We want to find, among 12 indium-doped crystals, a crystal with a change in volume per atom of 4.194 %, allowing 0.200 % either way. The change in volume per atom is calculated one candidate after another with SevenNet-0+D3(BJ) in SevenNet. From earlier calculations we have the distance to the site's neighbours for each candidate. These values are shown below.

```
candidate	crystal structure	defect	mean distance to neighbours (Å)
SnSe2	CdI2 type	In-doped, cell of 27 atoms	2.773
CdSbO3	R3	In-doped, cell of 40 atoms	2.185
MoSeS	C2/m	In-doped, cell of 24 atoms	2.605
HfTiSn2S8	P3m1	In-doped, cell of 36 atoms	2.608
WMoS4	P-6m2	In-doped, cell of 24 atoms	2.511
Al3Ga3Fe2	P2/m	In-doped, cell of 32 atoms	2.487
SiC	I-4m2	In-doped, +0.5% biaxial strain in the (001) plane, cell of 32 atoms	2.132
Zn2HgSn3P6	P-4m2	In-doped, cell of 24 atoms	2.552
ZnCd3Se4	P-43m	In-doped, cell of 32 atoms	2.639
TiO2	I4_1/amd	In-doped, +2.4% biaxial strain in the (001) plane, cell of 24 atoms	2.035
Si3Ge3N8	Cc	In-doped, cell of 28 atoms	2.072
SiGe3O8	Cmmm	In-doped, cell of 24 atoms	2.102
```

For indium-doped crystals, earlier results indicate that distance to the site's neighbours and change in volume per atom mostly run against each other. A larger distance to the site's neighbours tends to mean a smaller value of change in volume per atom, and we let this steer the search.

Beginning with In-doped ZnCd3Se4, we find 1.397 %.

We are below the target and therefore move to a smaller distance to the site's neighbours. For In-doped CdSbO3, at 2.185 Å, we find -1.042 %.

Contrary to our rule of thumb, In-doped CdSbO3 takes us further from the target. Clearly the distance to the site's neighbours does not decide everything, and the search goes on. We are below the target and therefore move to a smaller distance to the site's neighbours. For In-doped TiO2, at 2.035 Å, we find 4.468 %.

The straight line through the two latest results meets the target at a distance to the site's neighbours of about 2.042 Å. Among the remaining crystals In-doped Si3Ge3N8, with 2.072 Å, is closest, and its result is 4.138 %.

The result meets the condition, so this is the crystal sought, found after four runs.